Among 13 crystals of space group P-6m2, we look for one whose mean nearest-neighbour distance equals 2.1552 Å within 0.0200 Å. MACE 0.3.16 calculates the mean nearest-neighbour distance at the MACE-MPA-0 level for one candidate at a time.

Below, the table shows the mean atomic mass already available for all candidates.

| candidate | mean atomic mass (u) |
|---|---|
| ScNbBr2N2 | 54 |
| HfTaC2 | 96 |
| La2HfS2N2 | 78 |
| Cu3Ru | 73 |
| Al3Ru | 46 |
| CrW2MoN4 | 71 |
| Zr2HfTaN4 | 75 |
| NiAgIr6 | 165 |
| Ga2InCuO4 | 48 |
| YFeNi3Pt | 86 |
| ZnAl2GeO6 | 29 |
| Cu3Pt | 96 |
| Na2NbCuO4 | 33 |

Earlier results for crystals of space group P-6m2 show that a higher mean atomic mass mostly goes with a larger mean nearest-neighbour distance. This guides the choice of the next candidate.

The first calculation, for ZnAl2GeO6, returns a mean nearest-neighbour distance of 1.8694 Å. Too low. The next choice is CrW2MoN4, with a higher mean atomic mass of 71 u, and it returns 2.1358 Å. This crystal meets the target of 2.1552 Å, so the search ends after two runs.